### Target ionisation energy in films with (11-20) faces

Goal: an ionisation energy of 6.328 eV, within 0.100 eV, among 12 films with (11-20) faces. Method HSE06@PBE, program GPAW, one crystal per run. Relaxation was done separately, with PBEsol.

Band gap for each candidate, from earlier calculations:

| candidate | crystal structure | film | band gap (eV) |
|---|---|---|---|
| MgBeO2(11-20) | P3m1 | 13.5 Å | 5.00 |
| SiC(11-20) | wurtzite | 4.6 Å, H-capped | 4.70 |
| Na3LiS4(11-20) | P-6m2 | 8.6 Å | 2.38 |
| MgZnHgS3(11-20) | P3m1 | 7.9 Å | 2.86 |
| KYF4(11-20) | R-3m | 4.0 Å | 8.61 |
| Mg3P2(11-20) | P-3m1 | 10.3 Å | 1.51 |
| Mg5Zn3Hg2O10(11-20) | – | 8 Å, Hg at the surface | 3.27 |
| Ge2TeS(11-20) | R3m | 6.0 Å | 1.02 |
| Ca2NCl(11-20) | R-3m | 7.2 Å | 2.09 |
| LaAlH6(11-20) | R-3m | 12.9 Å | 3.27 |
| CdPbSe2(11-20) | R-3m | 4.2 Å | 2.32 |
| LiAlO2(11-20) | R-3m | 5.6 Å | 5.14 |

For films with (11-20) faces, earlier results give a trend: where the band gap is larger, the ionisation energy is mostly higher. The choice of candidates follows this.

LiAlO2(11-20) first. Result 7.229 eV. Above target, so smaller band gap next: Mg5Zn3Hg2O10(11-20), band gap 3.27 eV, gives 6.265 eV. That meets the target of 6.328 eV, so this crystal is the one looked for. Stopped after two runs.